This section looks for the biaxial strain in the (001) plane that gives ZnCdSeS (Pmm2) a density of 4.82 g/cm³, within 0.01 g/cm³. All runs use PBE in VASP. Calculations are available only at -1.6, -0.8, 0, +0.8 and +1.6 %.

At −1.6 %, the first run gives 4.91 g/cm³.

A result that is too high calls for a change of setting. The change is chosen because stretching a crystal usually lowers its density. −0.8 % is taken next. It yields 4.88 g/cm³.

A straight line through the last two runs reaches the target at about +0.80 %. The nearest available setting is +0.8 %. It gives 4.82 g/cm³.

The result matches the target of 4.82 g/cm³ within the tolerance. No further run is needed.